# Finding the pressure that gives Hf4CN2 (Cmme) a chosen lattice parameter a

For Hf4CN2 (Cmme), the lattice parameter a depends on the pressure. We look for the setting that gives 6.3448 Å, within 0.0040 Å, using PBEsol in VASP. The available settings are limited to 0, 2.5, 5 and 10 GPa. Other settings cannot be computed.

At 0 GPa, the starting point, the value comes out as 6.3893 Å. Here the result is too high. Since pressure usually shortens the lattice parameters, we can tell where to look rather than guess. The next run uses 5 GPa, and it yields 6.3467 Å. That value is near enough to the target, so we stop after two runs.